At which strain along [100] under uniaxial stress does the mean nearest-neighbour distance of SiGeO4 (Cmmm) equal 1.826 Å, within 0.001 Å? The question is answered by MACE-MPA-0+D3(BJ) calculations in MACE. The admissible settings for a run are limited to -2, -1, 0, +1 and +2 %.

Starting at -1 %, the calculation gives 1.808 Å. At this stage the result was too low. It is known that stretching a crystal usually moves its atoms apart. Accordingly, the search moved to 0 %, where the calculated value was 1.816 Å. A straight line through the last two runs reaches the target at about +1.2 %. The nearest available setting, +1 %, gives 1.821 Å. A linear estimate from the last two runs places the target near +2.0 %. The closest available setting is +2 %, which gives 1.826 Å. As this is within the tolerance of the target value, no further runs were made. The search required four runs.